Among 14 crystals of space group I-4m2, the search looks for a minimum direct gap of 3.86 eV, within 0.10 eV. Each candidate is calculated in turn with r2SCAN in VASP 6.6.1. The structures used here were relaxed with PBE in advance. The mean atomic mass of each candidate is already known:

```json
[
  {"candidate": "Si4SnC5", "mean atomic mass (u)": 29.11},
  {"candidate": "LuTaO4", "mean atomic mass (u)": 69.99},
  {"candidate": "LaNbSi2O8", "mean atomic mass (u)": 34.66},
  {"candidate": "AlIn2SbAs2", "mean atomic mass (u)": 88.04},
  {"candidate": "NbAlSi2O8", "mean atomic mass (u)": 25.34},
  {"candidate": "HfTiO4", "mean atomic mass (u)": 48.39},
  {"candidate": "Cd5TeSe2S2", "mean atomic mass (u)": 91.17},
  {"candidate": "HfTiGe2O8", "mean atomic mass (u)": 41.63},
  {"candidate": "Cd5Te2S3", "mean atomic mass (u)": 91.34},
  {"candidate": "Cd3Hg2Te4Se", "mean atomic mass (u)": 132.78},
  {"candidate": "Al4GaP5", "mean atomic mass (u)": 33.25},
  {"candidate": "Si2Ge3Sn", "mean atomic mass (u)": 65.46},
  {"candidate": "ScSnSe2I", "mean atomic mass (u)": 89.70},
  {"candidate": "Li2TiPbO4", "mean atomic mass (u)": 41.62}
]
```

Among crystals of space group I-4m2, a higher mean atomic mass has mostly gone with a smaller minimum direct gap in earlier results, and the choice follows this.

First: LaNbSi2O8, with a minimum direct gap of 2.67 eV. To bring the value up, NbAlSi2O8 follows, whose mean atomic mass of 25.34 u is lower. Result: 3.85 eV. This is the crystal the search was for, and no further candidate is checked.